Which strain along [110] under uniaxial stress gives CeO2 (fluorite) a volume per atom of 13.618 Å³, within 0.008 Å³? We address this with PBE calculations in GPAW. Calculations are available only at -2, -1, 0, +1 and +2 %.

The initial setting is −2 %. It yields 13.563 Å³. The current result is too low. It is known that stretching a crystal usually gives it more volume. This points to −1 %, which yields 13.601 Å³. The direction is correct and the distance is not yet sufficient. A run at 0 % returns 13.640 Å³. Settings −1 % and 0 % are adjacent, and their results enclose the target of 13.618 Å³. Neither is within the tolerance. The search therefore ends without a match. The nearest result is 13.601 Å³, obtained with −1 %. Interpolation suggests about −0.6 %.